I wanted to find, among 12 crystals of space group R-3c, one with a band gap of 6.1 eV give or take 0.2 eV. Each candidate was calculated in turn with mBJ in VASP. Before these calculations, the geometries had already been relaxed with r2SCAN.

For each candidate I already had the mean atomic mass, shown in this table.

```
candidate,mean atomic mass (u)
Y2O3,45.2
CdCO3,34.5
InBO3,34.7
LiTaO3,47.2
TlBO3,52.6
MgCO3,16.9
GaBO3,25.7
ZnCS3,34.7
AgNO3,34.0
MgSiO3,20.1
MgGeO3,29.0
LiNbO3,29.6
```

Earlier results for crystals of space group R-3c suggest that the band gap is mostly smaller when the mean atomic mass is higher. That guided my choice. First I calculated AgNO3 and got 2.5 eV. The value is too low, so MgCO3 is tried next for its lower mean atomic mass of 16.9 u. It gives 7.4 eV. A linear estimate from the last two results gives a mean atomic mass of roughly 21.4 u, so I went with MgSiO3 (20.1 u), the closest left, and got 6.1 eV. This is the one, and the search ends here.